To find the pressure that brings the heat capacity at 300 K of LiCl (rock salt) to 24.9 J/(K·mol of atoms) within 0.1 J/(K·mol of atoms), a series of PET-OMAD-S calculations was run in UPET. Calculations are, however, available only at 0, 2.5, 5 and 7.5 GPa, so the answer must be drawn from these settings alone.

We begin at 7.5 GPa, which gives 22.2 J/(K·mol of atoms).

2.5 GPa is taken next, because the first run, made at the outermost setting, returned a value that was too low and so left only one direction open. The value at 2.5 GPa is 23.3 J/(K·mol of atoms).

The change was in the right sense but too small, and 0 GPa, beyond the last setting, is tried next. This yields 25.0 J/(K·mol of atoms).

As this is within the tolerance of the target, the search is complete, having required three runs in all.

The runs, interpolated, suggest that 24.9 J/(K·mol of atoms) itself corresponds to approximately 0.15 GPa.